Search for a target maximum zone-centre phonon frequency without LO shift among crystals of space group Pm-3m

This section identifies which of 10 crystals of space group Pm-3m has a maximum zone-centre phonon frequency without LO shift of 497 cm⁻¹, within 4 cm⁻¹. The maximum zone-centre phonon frequency without LO shift is calculated for one candidate at a time with PBEsol in Quantum ESPRESSO. Values of bulk modulus for the candidates, obtained in earlier calculations, are collected in the table below.

| candidate | bulk modulus (GPa) |
|---|---|
| Co3PbN | 168.8 |
| Sc3MoN | 128.1 |
| Sc3InB | 82.5 |
| Sc3TlB | 82.1 |
| Ta3AlC | 221.3 |
| Cr3GaO | 247.1 |
| Hf3CdN4 | 257.4 |
| NbO | 265.4 |
| Ti3AlGe | 97.5 |
| Sr3AsCl3 | 35.1 |

Earlier results for crystals of space group Pm-3m show that those with a higher bulk modulus mostly have a higher maximum zone-centre phonon frequency without LO shift. This trend guides the choice of candidates.

Hf3CdN4 is taken first and gives 552 cm⁻¹. A result above the target calls for a crystal with a lower bulk modulus. The next candidate, Ta3AlC (221.3 GPa), gives 718 cm⁻¹. The result for Ta3AlC moved away from the target, contrary to the rule of thumb, so the bulk modulus does not determine the outcome alone. The search continues. As the result exceeds the target, the next candidate has a lower bulk modulus. This is Sc3TlB, at 82.1 GPa, which gives 463 cm⁻¹. Following a straight line through the two most recent results leads to a bulk modulus near 100.7 GPa. The next candidate is therefore Ti3AlGe, at 97.5 GPa, giving 496 cm⁻¹. With its result inside the tolerance, this crystal is the one sought, and no further candidates are examined.